# Determination of the pressure at which ZrTiO4 (P2_1/m) attains a specified band gap

At what pressure does the band gap of ZrTiO4 (P2_1/m) reach 2.915 eV, within 0.006 eV? Calculations with PBE in VASP are used to answer this. Results can be obtained at 0, 2.5, 5 and 10 GPa and at no other setting.

At 0 GPa, the starting point, the result is 2.797 eV. The search began at the end of the range. That first value was too low. So the remaining settings all lie on one side. Next comes 5 GPa, which gives 2.853 eV. A linear estimate from the last two results places the target near 10.5 GPa. The closest setting that can be used is 10 GPa, which yields 2.911 eV. That result lies within the tolerance, and the search is complete.